Calculations with PBEsol in VASP search 13 crystals that contain sulfur for a minimum direct gap of 0.95 eV, within 0.08 eV. One candidate is calculated at a time. All structures were first relaxed with PBE. The values were then calculated on these structures. The mean atomic mass is already available for each candidate. It is shown in the table.

| candidate | structure | mean atomic mass (u) |
|---|---|---|
| Cd6Te2SeS3 | P31m | 92 |
| ZnPbSeS | P3m1 | 96 |
| ZnS | R3m | 49 |
| GaCuS2 | I-42d | 49 |
| RbAu3S2 | C2/m | 123 |
| Mg6ZnS7 | R-3m | 31 |
| AgBS2 | I-42d | 46 |
| Cd3TeSeS | Imm2 | 96 |
| Zn3Te2S | I-4m2 | 81 |
| CdPbS2 | Cm | 96 |
| Na2LiGa3Se3S3 | P31m | 50 |
| Cd6Te3Se2S | Cm | 104 |
| TiSO5 | Pnma | 23 |

Earlier results for crystals that contain sulfur show that those with a higher mean atomic mass mostly have a smaller minimum direct gap. This trend guided the choice of candidates.

Cd6Te2SeS3 is calculated first. Its minimum direct gap comes out as 0.18 eV. This lies below the target. A lower mean atomic mass is needed. Na2LiGa3Se3S3 has 50 u and gives 1.24 eV. This is too high. A crystal with a higher mean atomic mass is next. This is Zn3Te2S, with a mean atomic mass of 81 u. It gives 0.89 eV. This is the crystal that was looked for. No further crystals were checked.